### Adjusting pressure to set the change in volume per atom of SrZrAl2O6 (P4/mmm)

The question was at which pressure the change in volume per atom of SrZrAl2O6 (P4/mmm) reached −2.63 %, within 0.10 %. It was answered with rigid-ion Morse calculations in LAMMPS 22 Jul 2025. Runs were available for 2, 4, 6 and 8 GPa, and only for these.

The search began at 4 GPa, which gave −1.84 %.

A second run was made at 6 GPa, because the value was too high and one run did not show the direction. This run gave −2.69 %. At 6 GPa the value was −2.69 %, close enough to −2.63 % to end the search.